We ask at which biaxial strain in the (001) plane the in-plane stress of HfO2 (P4_2/nmc) reaches −5.197 GPa, within 0.900 GPa, and answer this with calculations using PBE in GPAW. We restrict the runs to -1.6, -0.8, +0.8 and +1.6 %, and no intermediate settings are computed.

Starting at +0.8 %, we find 4.435 GPa. The current result is too high, and more stretching needs more tensile stress. The next run therefore uses −0.8 % and yields −4.694 GPa. With this result inside the tolerance, the search concludes.